We want to find the biaxial strain in the (100) plane at which HfNb3N4 (Imm2) has a mean nearest-neighbour distance of 2.226 Å, give or take 0.001 Å. The runs use r2SCAN in VASP. Calculations are possible at 0, +1, +2 and +3 %, and at no other settings.

We start at +3 % and get 2.232 Å. The result so far is too high. Since stretching a crystal usually moves its atoms apart, the next run moves to +1 %, which gives 2.217 Å. A straight line through the last two runs reaches the target at about +2.2 %. The nearest available setting is +2 %, which gives 2.226 Å. That is close enough to 2.226 Å, and the search ends after three runs.

All runs are summarised in the following table, kept in the order in which they ran.

```
strain (%)  mean nearest-neighbour distance (Å)
3                                         2.232
1                                         2.217
2                                         2.226
```